How the pressure controls the mean nearest-neighbour distance of ZnCu (CsCl type)

Using PBE in VASP, we look for the pressure that brings the mean nearest-neighbour distance of ZnCu (CsCl type) to 2.5546 Å, within 0.0030 Å. What we have to work with is a fixed set of settings, namely 0, 2.5, 5, 7.5 and 10 GPa.

First we try 0 GPa. That gives 2.5713 Å. The value so far is too high, and since pressure usually brings the atoms closer together, the next setting to try is 5 GPa, which gives 2.5375 Å. From the last two runs, a straight line suggests about 2.5 GPa. So 2.5 GPa is next, being the nearest we have, and it comes out at 2.5535 Å. That result is within the tolerance, and the search ends.